The aim was to find which of 13 crystals that contain silicon had a band gap of 3.03 eV, within 0.20 eV. The band gap was calculated with HSE06@PBE in GPAW for one candidate at a time. Before these calculations, the structures were relaxed with PBEsol.

Values of the mean atomic mass, already known for every candidate, are given in the table below.

| candidate | mean atomic mass (u) |
|---|---|
| SiGeSnN4 (I2_12_12_1) | 39.4 |
| Li2BeSiO4 (Pc) | 14.4 |
| Cd2SiGeN4 (P2_1) | 47.7 |
| Si2GeSnO8 (Immm) | 31.3 |
| Si2PbN4 (P2_1/m) | 45.6 |
| Zn2SiSnN4 (Pc) | 41.7 |
| SiSn3O8 (C2/m) | 42.7 |
| K2SiF6 (Fm-3m) | 24.5 |
| Si3Ge2 (C2/m) | 45.9 |
| SiGeO4 (I-4m2) | 27.5 |
| ZrSiSn2O8 (Cmm2) | 40.4 |
| Si3SnO8 (P3m1) | 27.6 |
| Si3SnO8 (Cmmm) | 27.6 |

Earlier work on crystals that contain silicon had shown a general tendency for a higher mean atomic mass to accompany a smaller band gap, and the search followed this tendency. Starting with Si3SnO8 (Cmmm), the calculation gave 5.39 eV. Being too high, the result led to the choice of SiGeSnN4, a crystal with a higher mean atomic mass of 39.4 u, which yielded 3.01 eV. The value agreed with the target of 3.03 eV, so this crystal was taken as the one sought.